## Matching a prescribed surface energy within a set of films with (100) faces that contain oxygen

Calculations with PBE in SIESTA 5.4.2 are used, one candidate at a time, to find which of 14 films with (100) faces that contain oxygen has a surface energy of 1.126 J/m² to within 0.050 J/m².

Listed in the following table is the mean nearest-neighbour distance of each candidate, as obtained in earlier calculations.

| candidate | crystal structure | film | mean nearest-neighbour distance (Å) |
|---|---|---|---|
| IrWO4(100) | P-42_1m | 6.9 Å | 1.909 |
| MgZn2O3(100) | C2 | 9.7 Å | 1.960 |
| La2Si3N4O3(100) | P-42_1m | 3.9 Å | 1.819 |
| ZrO2(100) | P4_2/mnm | 9.7 Å | 2.023 |
| AlGaO3(100) | C2/m | 17.7 Å | 1.829 |
| NbWO4(100) | Cmmm | 14.1 Å | 1.981 |
| KClO3(100) | Pnma | 20.7 Å | 1.803 |
| TiNbO4(100) | Cmmm | 13.2 Å | 1.926 |
| HfTiO4(100) | Pmn2_1 | 7.8 Å | 1.860 |
| RhIrO4(100) | Cmmm | 12.8 Å | 1.962 |
| HfO2(100) | P4_2/nmc | 5.4 Å | 2.068 |
| BaTa2O6(100) | Pbam | 12.2 Å | 2.014 |
| SrCu2O3(100) | Cmmm | 8.0 Å | 2.012 |
| ZrTiO4(100) | Pmma | 3.9 Å | 1.908 |

Among films with (100) faces that contain oxygen, a larger mean nearest-neighbour distance has mostly gone with a higher surface energy in earlier results, and the choice of candidates follows this.

First, MgZn2O3(100) is calculated, giving a surface energy of 1.235 J/m². With the value too high, IrWO4(100) follows, having a smaller mean nearest-neighbour distance of 1.909 Å. It gives 1.165 J/m². Since the result is close enough to the target of 1.126 J/m², this is the crystal sought, found after two runs.